This search looked for a crystal among 14 crystals of space group I-42m whose band gap came to 3.6 eV within 0.1 eV, calculating each candidate in turn with WC in FLEUR MaX-R8.1. Structural relaxation had been carried out earlier with a different method, PBEsol. For all candidates, the mean atomic mass had been known in advance:

| candidate | mean atomic mass (u) |
|---|---|
| CdCu2SiTe4 | 97 |
| Zn2AlAgS4 | 49 |
| AlCd2AuTe4 | 120 |
| Mg2AlAgSe4 | 62 |
| Cu2ZnSnSe4 | 78 |
| CaCu2SiTe4 | 88 |
| ZnCu2GeSe4 | 73 |
| AlCd2AgTe4 | 109 |
| ZrHf3O8 | 63 |
| LaYAl2O6 | 38 |
| InCd2CuS4 | 66 |
| BaSrZr2O6 | 50 |
| NaMg2AlSe4 | 52 |
| ZrSn3O8 | 48 |

In earlier results for crystals of space group I-42m, those with a higher mean atomic mass had mostly shown a smaller band gap. The candidates were selected on this basis.

The search started with AlCd2AuTe4, for which the result was 0.4 eV. This was too low, so a crystal with a lower mean atomic mass came next: InCd2CuS4, with 66 u. It gave 0.2 eV. With InCd2CuS4, the result went the wrong way despite the rule of thumb, which showed that the mean atomic mass alone did not settle the matter. The search was continued. Since the value was below the target, the search moved to a lower mean atomic mass with LaYAl2O6, at 38 u, which gave 3.6 eV. The search ended with LaYAl2O6, whose result of 3.6 eV met the target. In total, three runs were made.